We look for the biaxial strain in the (0001) plane at which the mean nearest-neighbour distance of HfS2 (CdI2 type) reaches 2.5062 Å within 0.0007 Å, and answer this with LDA calculations in SIESTA. Only the settings -1, -0.5, 0, +0.5 and +1 % are open to calculation.

The search begins at 0 %, where the result is 2.5103 Å. So far the result is too high, and stretching a crystal usually moves its atoms apart. The search therefore continues with −1 % and obtains 2.5031 Å. A straight line through the last two runs reaches the target at about −0.57 %. The nearest available setting is −0.5 %, and it gives 2.5067 Å. The value falls within the tolerance, and the search concludes here.